To find the biaxial strain in its plane at which the film height of NbPtS4 (single layer) comes to 2.741 Å (within 0.010 Å), I ran vdW-DF-C09 calculations in SIESTA. Settings other than 0, +1.2, +2.4 and +4.8 % could not be run, so only those values are covered.

A first run at 0 % yields 2.934 Å. With the first run at the end of the range already too high, the search could only move one way. Running +1.2 % gave 2.885 Å. The last two results, joined by a straight line, hit the target at roughly +4.7 %. So next is +4.8 %, giving 2.737 Å. With that, the target is met within tolerance and no further runs are needed.